## AlRh (CsCl type): adjusting the pressure to set the mean nearest-neighbour distance

Runs with PBEsol in VASP were used to locate the pressure at which the mean nearest-neighbour distance of AlRh (CsCl type) equals 2.5379 Å to within 0.0020 Å. Runs are restricted to the following settings: 0, 2.5, 5, 7.5 and 10 GPa.

At 0 GPa, the first calculation gives 2.5740 Å. So far the value is too high. The next setting follows from the fact that pressure usually brings the atoms closer together, which points to 5 GPa. Its result is 2.5549 Å.

Drawing a straight line through the last two results gives roughly 9.5 GPa. The next run is at 10 GPa, the nearest available setting, and gives 2.5377 Å. That meets the target within the tolerance, and the search ends there.

The table below lists every run from the steps above in chronological order.

```
pressure (GPa)  mean nearest-neighbour distance (Å)
0                                            2.5740
5                                            2.5549
10                                           2.5377
```